Runs with HSE06 in PySCF determine at which biaxial strain in the (001) plane the band gap of CaO (rock salt) comes to 5.15 eV, within 0.01 eV. The crystal structures were relaxed beforehand with PBEsol. Calculations are available only at 0, +1.2, +2.4 and +3.6 %.

At 0 %, the first run yields 5.21 eV. With the value of the first run too high at the extreme setting, the search can proceed in one direction only. It continues with +2.4 %, giving 5.09 eV. Fitting a straight line to the last two runs puts the target near +1.2 %. At +1.2 %, the nearest available setting, the result is 5.15 eV. With the target of 5.15 eV met within tolerance, no further run is needed. The search took three runs.

All runs described above, in the order performed:

```
strain (%)  band gap (eV)
0                    5.21
2.4                  5.09
1.2                  5.15
```